A search among point defects in crystals that contain oxygen for a given change in volume per atom

We look among 12 point defects in crystals that contain oxygen for one with a change in volume per atom of -1.23 %, within 0.20 %. The change in volume per atom is calculated for one candidate at a time, with SevenNet-0 in SevenNet 0.13.0. Earlier calculations provide the following values of distance to the site's neighbours.

```
candidate	crystal structure	defect	mean distance to neighbours (Å)
SrTiO3	I4/mcm	Pd-doped, cell of 40 atoms	2.024
TiZnO3	Pna2_1	Al-doped, cell of 40 atoms	1.960
MgCd4O5	C2/m	Au-doped, cell of 30 atoms	2.372
Ba2ZrTiO6	Amm2	Ta-doped, cell of 40 atoms	1.972
Al2NiO4	spinel	Zn-doped, cell of 56 atoms	2.105
TaAlO4	Cmmm	Si-doped, cell of 24 atoms	1.816
ThO2	fluorite	H-doped, cell of 24 atoms	2.459
Ba2I2O	Ibam	P-doped, cell of 50 atoms	3.044
ZrHfSi2O8	I-4m2	B-doped, cell of 36 atoms	1.505
CaCo4O8	R-3m	Cl-doped, cell of 26 atoms	2.408
SrRuTeO6	P312	F-doped, cell of 27 atoms	2.274
TiO2	Pbcn	12.5% Ga	2.018
```

For point defects in crystals that contain oxygen, distance to the site's neighbours and change in volume per atom mostly rise together in earlier results. A larger distance to the site's neighbours therefore suggests a larger change in volume per atom. First, Au-doped MgCd4O5: the change in volume per atom is 0.94 %. Too high, so a crystal with a smaller distance to the site's neighbours is tried: Si-doped TaAlO4, at 1.816 Å, which gives -2.42 %. A linear estimate from the last two results points to a distance to the site's neighbours near 2.013 Å. The closest remaining candidate is TiO2 with 12.5% Ga (2.018 Å). Its result is 0.57 %. A straight line gives about 1.896 Å for the distance to the site's neighbours. Among the remaining crystals, Al-doped TiZnO3 (1.960 Å) is nearest. The result is -1.13 %. This crystal is the one sought, and the search stops.